Crystals of space group P1 that contain carbon: screening by lattice parameter b

The aim is to find, among 10 crystals of space group P1 that contain carbon, one with a lattice parameter b of 6.1738 Å (tolerance 0.0400 Å). Candidates are calculated one by one using PET-OMat-S in UPET.

The table below gives the known mean atomic mass for every candidate.

```
candidate      mean atomic mass (u)
Si10GeSnC8                       28
Si6PbC                           48
Si6GeSn2C3                       43
Si3Ge2SnPb2C4                    68
Si3GeSnC                         48
Si6Ge5C                          45
SiSnC8                           24
Si10GeSn8C                       66
Si2GeC                           35
Si6Ge3Sn2C                       53
```

Earlier work on crystals of space group P1 that contain carbon suggests that their mean atomic masses and lattice parameters b mostly rise together, a higher mean atomic mass going with a larger lattice parameter b. That guided the selection here. First candidate: Si6GeSn2C3, 6.2973 Å. With the result too high, the next choice is Si10GeSnC8, which has a lower mean atomic mass (28 u). The calculation gives 5.7376 Å. With the result too low, the next choice is Si2GeC, which has a higher mean atomic mass (35 u). The calculation gives 6.0863 Å. The search ended without a match. On the results gathered and the rule that guided the search, the wanted crystal should have a mean atomic mass between 35 u and 43 u, but none of the untried candidates falls in that range. The closest result was that of Si2GeC, at 6.0863 Å.